## Finding the biaxial strain in the (001) plane that gives WMoSe2S2 (Pm) the wanted effective hole mass

To find the biaxial strain in the (001) plane that brings the effective hole mass of WMoSe2S2 (Pm) to 0.70 mₑ, within a tolerance of 0.01 mₑ, a sequence of PBE+D3(BJ) calculations was run with GPAW. In practice this question can only be addressed at -1.5, 0, +1.5 and +3 %, since these are the only settings at which runs are possible.

Starting at 0 %, one obtains 0.80 mₑ. Being too high, the value calls for a second run to find the direction, and at +3 % this yields 0.64 mₑ. The last two results, joined by a straight line, point to a setting of about +1.9 %. The nearest one, +1.5 %, gives 0.70 mₑ. Since this meets the target of 0.70 mₑ within the tolerance, the search ended here, having required three runs in all.